## Tuning the volume per atom of Sr2HfTiO6 (Fm-3m) by biaxial strain in the (111) plane

To find the biaxial strain in the (111) plane at which the volume per atom of Sr2HfTiO6 (Fm-3m) comes to 13.433 Å³ within 0.020 Å³, we ran PBE calculations in VASP 6.6.1. Only the settings 0, +0.8, +1.6 and +2.4 % were available for the runs.

At 0 %, the first calculation gave 13.168 Å³.

Because stretching a crystal usually gives it more volume and the last result was too low, the next setting followed directly: +1.6 %. Its run gave 13.442 Å³. The value was within the tolerance, so we stopped after two runs.